Target: a net spin moment per atom of 1.0 μB, within 0.1 μB, among 13 crystals that contain cobalt. Each candidate is calculated in turn using PBE in VASP 6.6.1. All structures were relaxed with PBEsol before these calculations. For each candidate, the density of states near the Fermi level from earlier calculations is as follows.

```json
[
  {"candidate": "Fe2CoNi5 (Pmmm)", "DOS within 0.2 eV of the Fermi level (states/eV per atom)": 0.6},
  {"candidate": "CoRuSiGe (P2_1)", "DOS within 0.2 eV of the Fermi level (states/eV per atom)": 0.4},
  {"candidate": "Co2Cu4Pt (R3m)", "DOS within 0.2 eV of the Fermi level (states/eV per atom)": 0.8},
  {"candidate": "Co3Pd (Imm2)", "DOS within 0.2 eV of the Fermi level (states/eV per atom)": 0.9},
  {"candidate": "Co7Ir (P-6m2)", "DOS within 0.2 eV of the Fermi level (states/eV per atom)": 1.0},
  {"candidate": "CoIr (P-3m1)", "DOS within 0.2 eV of the Fermi level (states/eV per atom)": 1.0},
  {"candidate": "Co3Ru (P6_3/mmc)", "DOS within 0.2 eV of the Fermi level (states/eV per atom)": 1.3},
  {"candidate": "CoNi2Ru (F-43m)", "DOS within 0.2 eV of the Fermi level (states/eV per atom)": 1.5},
  {"candidate": "Co3Pd3Si2Ge (P-6)", "DOS within 0.2 eV of the Fermi level (states/eV per atom)": 0.9},
  {"candidate": "AlCoCu (P3m1)", "DOS within 0.2 eV of the Fermi level (states/eV per atom)": 0.8},
  {"candidate": "LaCo2As2 (I4/mmm)", "DOS within 0.2 eV of the Fermi level (states/eV per atom)": 0.5},
  {"candidate": "ZnCo2Sn (P4/mmm)", "DOS within 0.2 eV of the Fermi level (states/eV per atom)": 0.6},
  {"candidate": "Al4Co2NiIr (Pmmm)", "DOS within 0.2 eV of the Fermi level (states/eV per atom)": 0.4}
]
```

In crystals that contain cobalt, as earlier results show, a larger net spin moment per atom mostly accompanies a higher density of states near the Fermi level. The search uses this as a guide.

A first calculation, for Co3Pd3Si2Ge, gives 0.2 μB. Too low, so the search moves to a higher density of states near the Fermi level and takes CoNi2Ru, with 1.5 states/eV per atom. The result is 0.9 μB. The result is close enough to the target, and the search among crystals stops here.